# Which thickness of a hydrogen-capped film with (001) faces sets the electron affinity of Si (diamond) to a given value

The aim is the thickness of a hydrogen-capped film with (001) faces at which Si (diamond) has an electron affinity of 3.300 eV (tolerance 0.030 eV). Runs were done with PBEsol in CP2K 2026.2. The setting can only take the values 5.4, 10.9, 16.3 and 21.7 Å.

First run, at 10.9 Å: 3.796 eV.

Above the target, and one run cannot tell which way to move. At 16.3 Å: 3.924 eV.

Since the last step went away from the target, a run at 5.4 Å on the other side gives 3.310 eV.

This meets the target within the tolerance. Total: three runs.